### Finding the biaxial strain in the (010) plane that gives TaNb2W3C5 (Cm) a desired strain normal to the plane

At which biaxial strain in the (010) plane does the strain normal to the plane of TaNb2W3C5 (Cm) come to -1.29 %, within a tolerance of 0.10 %? To answer this, a series of r2SCAN calculations was run in VASP. Calculations are available only at -2, -1, +1 and +2 %, so the answer can be given only in terms of these settings.

At -1 %, the initial run produces 0.68 %. The present value is too high. Given that a crystal that is stretched in a plane usually gets thinner across it, the appropriate step is towards +1 %, and the run at that setting returned -0.68 %. A straight line through the last two runs reaches the target at about +1.9 %. The nearest available setting is +2 %, which gives -1.33 %. With this value inside the tolerance, the search is complete, having taken three runs in total.